The task is to find the strain along [001] under uniaxial stress that gives SiGeSn2O8 (Cmmm) a density of 6.159 g/cm³, to within 0.007 g/cm³. The runs use rigid-ion Morse in LAMMPS. Calculations are available only at the following settings: -2.4, -1.2, 0, +1.2 and +2.4 %.

The first run, at −1.2 %, gives 6.262 g/cm³. So far the result is too high. It is known that stretching a crystal usually lowers its density. The search therefore continues with 0 % and obtains 6.229 g/cm³. Drawing a straight line through the last two results puts the target near +2.5 %. At the nearest setting, +2.4 %, the result is 6.162 g/cm³. This lies within the tolerance of the target, so the search ends after three runs.